### Which biaxial strain in the (111) plane gives NbCo2 (cubic Laves) the wanted volume per atom

The volume per atom of NbCo2 (cubic Laves) is to be brought to 12.01 Å³ (tolerance 0.02 Å³) by varying the biaxial strain in the (111) plane. Each run uses PBEsol in VASP 6.6.1. The calculations can be done at -1, -0.5, 0, +0.5 and +1 % and at no other settings.

Initial setting +0.5 %. Result: 12.26 Å³. With the value too high, 0 % is taken next, since stretching a crystal usually gives it more volume. Obtained: 12.18 Å³. From a linear estimate through the last two points, the target lies at about −1.06 %. The nearest setting available is −1 %, which gives 12.02 Å³. That meets the target 12.01 Å³ within tolerance. Search stopped after three runs.